The minimum direct gap of Cs2PbCl6 (Fm-3m) depends on the biaxial strain in the (001) plane. Which biaxial strain in the (001) plane gives 1.312 eV, within 0.001 eV? PBEsol calculations in ABINIT are used to find out. Runs are available only at -2.4, -1.2, 0, +1.2 and +2.4 %.

Starting at 0 % gives 1.303 eV.

This is below the target. To find the direction, a second run is made at -2.4 %. It gives 1.140 eV.

The last step moved away from the target. A run on the other side, at +2.4 %, gives 1.312 eV.

This meets the target of 1.312 eV. No further runs.